We sought the pressure at which the density of CO2 (P4_2/mnm) reaches 1.60 g/cm³ within 0.02 g/cm³, using HSE06+D3 calculations in VASP 6.6.1. Calculations are available only at the following settings: 0, 1, 2 and 4 GPa.

An initial calculation at 2 GPa yields 1.90 g/cm³. Because pressure raises the density, a value that is too high indicates on which side the target lies. The next run was therefore made at 1 GPa and yielded 1.78 g/cm³. From a linear estimate based on the last two runs, the target should be reached near -0.5 GPa. The run at 0 GPa, the nearest available setting, gives 1.61 g/cm³. This lies within the tolerance of the target value, and the search therefore stops here.

The following table gathers the runs described above, arranged in the order in which they were made.

| pressure (GPa) | density (g/cm³) |
|---|---|
| 2 | 1.90 |
| 1 | 1.78 |
| 0 | 1.61 |